The aim was to find, among 10 crystals of space group Pmn2_1, a crystal with a maximum atomic spin moment of 4.35 μB within 0.10 μB. Calculations used r2SCAN in the unnamed code, one candidate after another.

For each candidate, the volume per atom is known from earlier calculations, as shown in the following table.

\begin{tabular}{lr}
\hline
candidate & volume per atom (Å³) \\
\hline
VSnO4 & 12.055 \\
MnCu2SiS4 & 18.397 \\
NbVO4 & 12.153 \\
VWO4 & 11.461 \\
CoAg2GeSe4 & 24.405 \\
TiVO4 & 10.965 \\
FeAg2GeSe4 & 24.764 \\
SrRu2PbO6 & 12.257 \\
FeCoB2 & 7.829 \\
GdYSc2O6 & 12.382 \\
\hline
\end{tabular}

The choice of candidates followed a trend from earlier results for crystals of space group Pmn2_1. In these, the volume per atom and the maximum atomic spin moment mostly rise together. We began with FeCoB2, which gives 1.86 μB. The result falls short of the target. MnCu2SiS4, with its larger volume per atom of 18.397 Å³, gives 4.32 μB. This is the crystal that was sought.